## Determination of the biaxial strain in the (0001) plane at which SiPbP2 (R3m) attains a specified volume per atom

Calculations with PET-MAD-S 1.6+D3(BJ) in UPET 0.3.1 are used to establish the biaxial strain in the (0001) plane that gives SiPbP2 (R3m) a volume per atom of 25.96 Å³, to within 0.08 Å³. Runs are limited to the following settings: -1.6, -0.8, 0, +0.8 and +1.6 %.

Starting at 0 %, the calculation yields 26.56 Å³. So far the value is too high. It is known that stretching a crystal usually gives it more volume, and the search is therefore moved to -1.6 %, where 25.78 Å³ results. As the target is enclosed by the runs at -1.6 % and 0 %, the intermediate setting -0.8 % is chosen. It gives 26.16 Å³. No available setting gives a result within the tolerance. The target of 25.96 Å³ lies between the results for -1.6 % and -0.8 %, which are neighbouring settings, but neither result is close enough. The closest is obtained at -1.6 %, with 25.78 Å³. A straight line between the two results reaches the target at about -1.22 %.